We want the biaxial strain in its plane at which GeS (single layer) has a band gap of 1.08 eV. A deviation of up to 0.02 eV is acceptable. The calculations use PBEsol in VASP. The calculations are limited to the settings -1.2, 0, +1.2 and +2.4 %.

We begin at 0 %. The result is 1.23 eV. That is too high. A single point does not show the trend. A run at -1.2 % gives 1.07 eV. This lies within the tolerance, so we are done. A finer estimate by interpolation puts exactly 1.08 eV at about -1.12 %.